## Finding a crystal with a given formation energy among crystals that contain silver

This search asks which of 16 crystals that contain silver reaches a formation energy of -0.1352 eV/atom, within 0.0300 eV/atom. We use PBEsol in GPAW and calculate one candidate at a time.

For each candidate, the volume per atom is known from previous calculations. These values are collected here.

| candidate | structure | volume per atom (Å³) |
|---|---|---|
| Cu2AgSn | Pmn2_1 | 15.37 |
| AlAgHg2Te4 | I-42m | 32.09 |
| AgIrTe4 | P2_1/c | 24.39 |
| CuAgPdSn | Pmn2_1 | 15.88 |
| NaLaZn2Ag2 | Cm | 21.28 |
| NbAg | P4/nmm | 17.15 |
| CoCuAg | Imm2 | 12.96 |
| LiMg2Ag3 | P-3m1 | 16.97 |
| Li2AgPb | F-43m | 18.25 |
| AgW3 | Cu3Au type | 15.63 |
| Cu4AgPdSn2 | R3m | 15.06 |
| In2Cd4AgIr | R3m | 19.01 |
| TiAl2Ag | I-4m2 | 15.99 |
| Cu2AgSn | F-43m | 15.54 |
| CdCuAgSiSe4 | I-4 | 23.42 |
| CuAgSb2S4 | Pmn2_1 | 21.26 |

To choose among the candidates, we relied on a trend seen in earlier results for crystals that contain silver: a larger volume per atom mostly goes with a lower formation energy.

1. First we calculate CoCuAg, which gives 0.3562 eV/atom.
2. This is too high, so we next take a crystal with a larger volume per atom: AgIrTe4, whose volume per atom is 24.39 Å³. It gives -0.1755 eV/atom.
3. Drawing a straight line through the last two results, we expect the target near a volume per atom of 23.52 Å³. The closest remaining candidate is CdCuAgSiSe4 (23.42 Å³), which yields -0.3353 eV/atom.
4. Against the rule of thumb, CdCuAgSiSe4 takes us further from the target. The volume per atom is clearly not the whole story, but the search goes on. We need to bring the value up, so the next crystal should have a smaller volume per atom. We pick In2Cd4AgIr (19.01 Å³) and get 0.1067 eV/atom.
5. If the result changes linearly with the volume per atom through the last two points, the target lies at about 21.42 Å³. We therefore take NaLaZn2Ag2, whose volume per atom of 21.28 Å³ is the closest left, and get -0.1396 eV/atom.

This crystal is therefore the one we set out to find, with -0.1352 eV/atom as the target, and no further candidates needed checking.